The aim is to find which of 12 films that contain cadmium has a surface energy of 0.45 J/m², within 0.02 J/m². The surface energy is calculated with LDA in Quantum ESPRESSO, one candidate at a time.

Each candidate's mean nearest-neighbour distance, as obtained in earlier calculations, is given in the table.

```
candidate         crystal structure   film  mean nearest-neighbour distance (Å)
ZnCdSe2(11-20)                  R3m  6.1 Å                               2.4237
Cd2TeSe(11-20)                 P3m1  6.6 Å                               2.6101
Cd2SeS(100)                  Pmn2_1  6.3 Å                               2.4783
Cd5Te4S(11-20)                  R3m  8.9 Å                               2.6572
ZnCdO2(11-20)                   R3m  8.3 Å                               1.9471
Mg2CdO3(10-10)                P-3m1  5.3 Å                               1.9447
CdSnO3(0001)                    R-3  9.9 Å                               2.0654
CdTe(110)               zinc blende  9.1 Å                               2.7408
CdHgSeS(11-20)                 P3m1  4.2 Å                               2.4535
ZnCd2Te2S(010)                 Imm2  8.6 Å                               2.5388
MnCdTe2(11-20)                P-3m1  8.1 Å                               2.7903
MgZn3CdS5(11-20)                R3m  7.7 Å                               2.2804
```

Among films that contain cadmium, a larger mean nearest-neighbour distance has mostly gone with a lower surface energy in earlier results. The search uses this as a guide.

We start with ZnCdO2(11-20), which gives 0.91 J/m². The result is too high. Next is CdSnO3(0001), whose mean nearest-neighbour distance is larger (2.0654 Å), giving 0.74 J/m². Linear estimation from the last two results suggests a mean nearest-neighbour distance near 2.2672 Å. Among the remaining crystals, MgZn3CdS5(11-20) with 2.2804 Å is closest and gives 0.57 J/m². A straight line through the last two results puts the target at a mean nearest-neighbour distance of about 2.4322 Å. Of those left, ZnCdSe2(11-20) comes nearest (2.4237 Å) and gives 0.47 J/m². This is within tolerance of the target, 0.45 J/m², so this crystal is the one sought. The search took four runs.